### Which of the crystals of space group Pnma that contain tellurium has the wanted band gap

I looked for a band gap of 1.8 eV, within 0.1 eV, among 8 crystals of space group Pnma that contain tellurium. Each candidate was calculated in turn, using PBEsol in GPAW 26.7.0. The table lists the volume per atom of every candidate. These values come from earlier calculations.

```
candidate	volume per atom (Å³)
LiHgTe	23.35
KNaTe	33.03
K2Te3	36.10
Cs2Te	50.23
ZrTe	23.60
Rb2Te	44.55
BaHfTe3	33.02
AlInTe2	30.06
```

Among crystals of space group Pnma that contain tellurium, a larger volume per atom mostly goes with a larger band gap. That guides the choice here.

LiHgTe came first, with a result of 0.0 eV. Too low. Next was Rb2Te, with a larger volume per atom of 44.55 Å³. The result was 1.8 eV. This one fits, so I stopped here.